We seek the biaxial strain in the (10-10) plane at which the mean nearest-neighbour distance of YRu3Si2 (P6/mmm) comes to 2.5459 Å, within 0.0030 Å. Each run is a calculation with PET-MAD-S 1.6 in UPET. The available runs are limited to -3, -1.5, 0, +1.5 and +3 %.

The first run, at +1.5 %, gives 2.5514 Å.

The current value is too high. Since stretching a crystal usually moves its atoms apart, the setting should move accordingly. The next run uses 0 %. Its value is 2.5441 Å. This lies within the tolerance. The search ends here.